Here is a search problem. Which of these 11 films that contain aluminium has an ionisation energy of 3.39 eV to within 0.06 eV? We answer it with SIESTA at the PBE level, one candidate after another.

Earlier calculations give the band gap for each candidate, as listed here.

| candidate | crystal structure | film | band gap (eV) |
|---|---|---|---|
| AlPO4(001) | P2_1 | 9.0 Å | 3.769 |
| AlP(10-10) | wurtzite | 13.5 Å | 1.748 |
| Al2Ga2PN3(110) | Fmm2 | 7.2 Å | 0.506 |
| Al5GaN6(10-10) | P31m | 9.4 Å | 2.835 |
| AlB2SbP2(11-20) | P3m1 | 7.2 Å | 0.369 |
| AlSb(10-10) | wurtzite | 11.4 Å | 1.090 |
| AlGaSbP(11-20) | P3m1 | 4.1 Å | 1.632 |
| Al3GaSb4(11-20) | R3m | 4.4 Å | 1.446 |
| ScAlN2(11-20) | R-3m | 4.6 Å | 0.202 |
| GaAlN2(11-20) | P3m1 | 9.5 Å | 2.293 |
| LaAlCu2O4(11-20) | – | 8 Å, Al at the surface | 2.111 |

For films that contain aluminium, earlier results show the band gap and the ionisation energy mostly rising together, so a larger band gap suggests a higher ionisation energy. That guides our choice. We start with AlP(10-10), which gives 5.50 eV. That's above the target. Next is AlB2SbP2(11-20), whose band gap is smaller at 0.369 eV, and it gives 4.77 eV. Too high a result points to a smaller band gap, and ScAlN2(11-20), at 0.202 eV, is calculated next, yielding 3.42 eV. This crystal fits the target, and the search is done.